Which of these 15 crystals that contain nickel has a minimum direct gap of 5.247 eV, within 0.100 eV? The minimum direct gap is calculated with HSE06 in VASP, one candidate at a time. These calculations start from structures that were relaxed with r2SCAN beforehand. Here is the mean atomic mass of every candidate, known beforehand:

| candidate | mean atomic mass (u) |
|---|---|
| NiF2 (P4_2/mnm) | 32.2 |
| ZrNiO3 (R3c) | 39.6 |
| Rb2Ni3S4 (Fmmm) | 52.8 |
| HfNiGe (half-Heusler) | 103.3 |
| Ba3SrNi4O8 (Imm2) | 53.9 |
| ScNiP (half-Heusler) | 44.9 |
| La4NiO8 (Cmmm) | 57.1 |
| La2NiHgO6 (R-3) | 63.3 |
| ScNiAs (half-Heusler) | 59.5 |
| La2ZnNiO6 (R-3) | 49.8 |
| HfNiO3 (R3c) | 57.0 |
| La2CdNiO6 (R-3) | 54.5 |
| ScNiBi (half-Heusler) | 104.2 |
| TiNiO3 (R3c) | 30.9 |
| Ba3NiO4 (I4/mmm) | 66.8 |

The choice is guided by earlier results for crystals that contain nickel, where the minimum direct gap is mostly smaller when the mean atomic mass is higher. A first calculation for ScNiAs gives a minimum direct gap of 1.665 eV. Too low. We move to a lower mean atomic mass and try NiF2 (32.2 u), which gives 5.992 eV. A linear estimate from the last two results points to a mean atomic mass of about 36.9 u. The closest remaining candidate is ZrNiO3, at 39.6 u, and it gives 5.154 eV. The search ends with ZrNiO3, at 5.154 eV, which meets the target of 5.247 eV.